Using GPAW and PBE, a series of runs was performed on NbReSi4 (C2/m) to locate the thickness of a film with (100) faces at which its density of states near the Fermi level equals 1.0 states/eV per atom within 0.1 states/eV per atom. Results can be obtained at 4, 7.9, 11.9 and 15.9 Å, but not at intermediate or further settings.

The search begins at 11.9 Å, where the result is 0.5 states/eV per atom. The value is too low. To establish which way to move, a further run is made at 7.9 Å, with the result 0.6 states/eV per atom. The last step went in the right direction but not far enough, so the next run is at 4 Å, which gives 1.1 states/eV per atom. The tolerance is satisfied with this run, which concludes the search after three runs.